We want to find the pressure at which ScZnTlC2 (P-4m2) has a volume per atom of 15.915 Å³, give or take 0.200 Å³. The runs use PBE in VASP. Only the following settings are available for runs: 0, 5, 10, 15 and 20 GPa.

The first run, at 0 GPa, gives 17.357 Å³. The result so far is too high. Since pressure lowers the volume per atom, the next run moves to 5 GPa, which gives 16.049 Å³. Since the value is within the tolerance, the workflow stops at this point.